I tried to identify which of 11 crystals that contain silver has a mean nearest-neighbour distance matching 2.52 Å within 0.03 Å. For this I ran r2SCAN calculations in VASP, one candidate at a time. I started from the known mean atomic mass of the candidates, listed below.

```
candidate,mean atomic mass (u)
AgAuSn (R3m),141.18
Cd2Ag4GeSnS8 (Pm),69.01
LuAg (CsCl type),141.42
InAg2 (P6_3/mmc),110.19
AgSbSe2 (P4/mmm),96.89
Cs2AgBiI5Br (I4mm),129.71
In3Ni6Cu2Ag (P-6m2),77.63
Ti2Ag (I4/mmm),67.87
Al6Cu2Ag (P2/m),44.09
AlAgTeS (C2),73.63
Ag3SeNO3 (R3c),58.07
```

Among crystals that contain silver, a higher mean atomic mass mostly goes with a larger mean nearest-neighbour distance, according to earlier results. This helped me decide which candidate to try. The search started with Cs2AgBiI5Br, whose mean nearest-neighbour distance turned out to be 3.20 Å. To bring the result down, I went to Ti2Ag, which has a lower mean atomic mass (67.87 u). Its result was 2.83 Å. This was too high, so I chose a crystal with a lower mean atomic mass next: Al6Cu2Ag, whose mean atomic mass is 44.09 u. It gave 2.53 Å. I took this crystal as the answer, having made three runs.